## Tuning the density of Co2Ir (CdI2 type) by strain along [0001] under uniaxial stress

The aim was to find the strain along [0001] under uniaxial stress at which the density of Co2Ir (CdI2 type) came to 13.89 g/cm³, within 0.02 g/cm³. The runs used MACE-MPA-0 in MACE. Only a fixed set of settings was available for the simulations: -2.4, -1.2, 0, +1.2 and +2.4 %.

At 0 %, the starting point, the result was 13.79 g/cm³. With the current value too low, the search drew on a basic fact: stretching a crystal usually lowers its density. Following it, the next run was made at -1.2 % and gave 13.88 g/cm³. This result fell within the tolerance, so no further runs were needed. In all, the search took two runs.